**Screening crystals of the Cu3Au type for a particular Fermi velocity**

The task is to find, among 11 crystals of the Cu3Au type, one whose Fermi velocity equals 5.10 ×10⁵ m/s to within 0.20 ×10⁵ m/s. Candidates are calculated one after another with WC, using GPAW.

Earlier calculations provide the volume per atom of each candidate, as listed below.

```
candidate	volume per atom (Å³)
MnAg3	16.43
MnCu3	12.15
Ni3Au	12.25
NbRh3	14.38
Ni3Pt	11.77
Fe3Ni	10.70
Ag3Pt	16.24
VZn3	13.38
ZnAu3	16.57
MnAu3	16.86
MnPd3	14.45
```

Previous results for crystals of the Cu3Au type reveal that the volume per atom and the Fermi velocity tend to rise together, those with a larger volume per atom mostly having a higher Fermi velocity. This helps to narrow the search.

The first candidate is ZnAu3, whose Fermi velocity comes out as 9.84 ×10⁵ m/s.

Since the value is too high, the next candidate should have a smaller volume per atom. Ni3Au, with 12.25 Å³, gives 2.21 ×10⁵ m/s.

The target should lie near a volume per atom of 13.89 Å³, by a straight line through the last two results. NbRh3 has 14.38 Å³, the nearest value left. The calculation gives 5.20 ×10⁵ m/s.

This crystal is therefore the one sought, and the search ends here.